Finding a crystal with a chosen density of states near the Fermi level among crystals of two elements

Aim: a crystal among 9 crystals of two elements with a density of states near the Fermi level of 1.05 states/eV per atom, within 0.05 states/eV per atom. Method: PBEsol+U in VASP 6.6.1, one candidate at a time. Known values of the mean nearest-neighbour distance, from earlier calculations, for each candidate:

| candidate | mean nearest-neighbour distance (Å) |
|---|---|
| LiAg | 2.68 |
| ThY | 3.42 |
| MgCd | 2.99 |
| GdCu | 3.00 |
| MnAl | 2.52 |
| LaAg | 3.25 |
| TiAl | 2.73 |
| GdCd | 3.22 |
| ThLa | 3.46 |

Guide for the search: among crystals of two elements, earlier results show that a larger mean nearest-neighbour distance mostly comes with a higher density of states near the Fermi level. The first candidate is MgCd, which gives 0.34 states/eV per atom. The value is below the target. I move to ThLa, whose mean nearest-neighbour distance is larger (3.46 Å), and obtain 2.04 states/eV per atom. Linear estimate from the last two results: the target at a mean nearest-neighbour distance near 3.19 Å. The closest remaining candidate is GdCd, with 3.22 Å, and it yields 0.70 states/eV per atom. Drawing a straight line through the last two results gives a mean nearest-neighbour distance of about 3.28 Å for the target. Of those left, LaAg is closest, at 3.25 Å. The result is 1.08 states/eV per atom. The result is close enough to 1.05 states/eV per atom, so this crystal is my answer.